The volume per atom of SiO2 (C222_1) is to be brought to 15.20 Å³, within 0.02 Å³. The required strain along [100] under uniaxial stress is found by runs with r2SCAN, done in the unnamed plane-wave code. Available settings: -0.8, 0, +0.8 and +1.6 %. No other settings can be run.

At 0 %, a first value of 14.88 Å³ is obtained.

+1.6 % is chosen next. The reason is that the current value is too low and stretching a crystal usually gives it more volume. The run at +1.6 % gives 15.21 Å³.

This lies within the tolerance of the target. The search is finished after two runs.

The exact target, 15.20 Å³, is expected at about +1.552 % by interpolation between the runs.